# Searching crystals of space group R-3 for a target band gap

We search 10 crystals of space group R-3 for a band gap of 2.77 eV within 0.06 eV, computing one candidate at a time with PBEsol in Quantum ESPRESSO. A separate PBE relaxation fixed the crystal structures before this step. Here is the known mean atomic mass of each candidate.

```
candidate  mean atomic mass (u)
CaSnB2O6                  27.64
ScGaIn2O6                 44.03
SrSnB2O6                  32.39
Al2O3                     20.39
CaPtB2O6                  35.28
MgSnB2O6                  26.06
Al6WO12                   28.30
Ba2LaTaO6                 69.05
Ba2TaSbS6                 76.97
LaTaPb2O6                 83.03
```

Past results for crystals of space group R-3 guide the search. In these crystals a higher mean atomic mass mostly means a smaller band gap.

First you compute Ba2LaTaO6 and get 3.61 eV. Since the value exceeds the target, LaTaPb2O6 comes next, with a higher mean atomic mass of 83.03 u. It gives 2.75 eV. The value is close enough to 2.77 eV, so this crystal is the answer.